I want the strain along [1-100] under uniaxial stress at which AlCu (WC type) has a density of 5.651 g/cm³, to within 0.005 g/cm³. To find it, I run AM05 calculations in VASP. I can only carry out calculations at -2, -1, 0, +1 and +2 % and at no other setting.

Starting at 0 %, I get 5.681 g/cm³. +1 % is the next setting I try, because the value is too high and stretching a crystal usually lowers its density. It yields 5.663 g/cm³. I draw a straight line through the last two results. It meets the target near +1.7 %, so I run at +2 %, the closest setting, and get 5.637 g/cm³. No setting meets the tolerance. +1 % and +2 % are neighbours and bracket the target of 5.651 g/cm³, yet both miss it. I take +1 % as the closest, with 5.663 g/cm³, and note that linear interpolation puts the target at about +1.5 %.